Using r2SCAN+D3(BJ) in GPAW, we search for the biaxial strain in the (0001) plane at which the minimum direct gap of GaInAsP (R3m) equals 0.534 eV within 0.007 eV. The structures used here had been relaxed with LDA. Runs are possible only at -2.4, -1.2, 0, +1.2 and +2.4 %.

We start at +2.4 % and obtain 0.390 eV. Since the first run, at an extreme setting, came out too low, settings on only one side are left. Next: 0 %, giving 0.465 eV. A straight line through the last two runs reaches the target at about -2.2 %. The nearest available setting, -2.4 %, gives 0.534 eV. The run at -2.4 % gives 0.534 eV, which meets the target. The search ends after three runs.